## On the biaxial strain in the (100) plane required for a given volume per atom of Al4Te2SeS (Pm)

For Al4Te2SeS (Pm), the biaxial strain in the (100) plane is sought at which the volume per atom comes to 29.26 Å³, within 0.02 Å³. Each run is a calculation with PET-OMat-S in UPET. The set of settings at which calculations were possible is limited to -0.5, 0, +0.5 and +1 %.

The search begins at -0.5 %, where the value obtained is 29.04 Å³. The value obtained so far is too low. Since stretching a crystal usually gives it more volume, the next run uses +0.5 %, which gives 29.27 Å³. Since this agrees with the target of 29.26 Å³ to within the tolerance, the search concludes after two runs.